Target density of Co3Ir2 (Immm): scan over biaxial strain in the (001) plane

This search looked for the biaxial strain in the (001) plane at which Co3Ir2 (Immm) had a density of 15.147 g/cm³, within 0.010 g/cm³. All runs used CHGNet 0.3.0 in the chgnet package. The available settings were -2.25, -1.5, -0.75 and 0 %, and no runs were made at other values.

A first run was made at -1.5 %. It gave 15.336 g/cm³. The value at that point was too high. Since stretching a crystal usually lowers its density, the next run used -0.75 %, which gave 15.253 g/cm³. A linear estimate from the last two runs put the target at about +0.21 %, so we ran at 0 %, the closest setting available. It gave 15.149 g/cm³. That result was close enough to 15.147 g/cm³, so the search stopped after three runs.